This section reports on a search for the biaxial strain in the (001) plane at which LaLuAl2O6 (I-42m) attains a strain normal to the plane of 1.72 %, with a tolerance of 0.20 %. All runs use SevenNet-l3i5 in SevenNet. Runs are possible at -2, -1, +1 and +2 % and at no other settings.

The initial run was made at +1 % and produced -0.78 %. It is established that a crystal that is stretched in a plane usually gets thinner across it. Given that the value so far is too low, the next setting to examine is -1 %, and its result is 0.80 %. A straight line through the last two runs reaches the target at about -2.2 %. The nearest available setting is -2 %, which gave 1.60 %. This value agrees with the target of 1.72 % within the tolerance, and the search ends here.